Runs with PBEsol in Quantum ESPRESSO 7.5 were used to locate the pressure at which the change in volume per atom of LaS (rock salt) equals -1.655 % to within 0.200 %. The set of possible settings is fixed: 1.5, 3, 4.5 and 6 GPa.

At 6 GPa, the first calculation gives -5.684 %. The first result, taken at the outermost setting, was under the target. The search can only move one way from there, so 3 GPa followed, giving -3.064 %.

A linear estimate from the last two points puts the target near 1.4 GPa. The closest setting that can be run is 1.5 GPa, and it gives -1.590 %. That meets the target within the tolerance, and the search ends there.